### Searching crystals of three elements for a given density

Which of 10 crystals of three elements has a density of 3.8 g/cm³, to within 0.1 g/cm³? The density is calculated with r2SCAN+D3(BJ) in GPAW, one candidate at a time.

Each candidate's mean atomic mass is known beforehand. The values are as follows.

| candidate | mean atomic mass (u) |
|---|---|
| AuSbF4 (Cmmm) | 66 |
| GaAlAs2 (P3m1) | 62 |
| AgBiF4 (R-3m) | 65 |
| GeSeS (P2_1/m) | 61 |
| Ga4Se3S (P3m1) | 68 |
| Zn2PH (P-6m2) | 41 |
| Zn2PCl (P3m1) | 49 |
| AlCuTe2 (P3m1) | 86 |
| Sr2SeS (P4/mmm) | 72 |
| W2Se3S (Pm) | 106 |

Earlier results suggest a rule for crystals of three elements. Those with a higher mean atomic mass mostly show a higher density, and the next candidate is picked accordingly. Starting with Sr2SeS, the result is 4.1 g/cm³. Since the value is too high, Ga4Se3S is chosen for its lower mean atomic mass of 68 u. Its result is 4.8 g/cm³. The result for Ga4Se3S moved away from the target, against the rule of thumb. So mean atomic mass is not all that counts. The search continues. Since the value is too high, GaAlAs2 is chosen for its lower mean atomic mass of 62 u. Its result is 4.5 g/cm³. A straight line through the two latest results meets the target at a mean atomic mass of about 48 u. Zn2PCl (49 u) is the nearest still untried, and it gives 3.7 g/cm³. This is the crystal in question, and the search ends.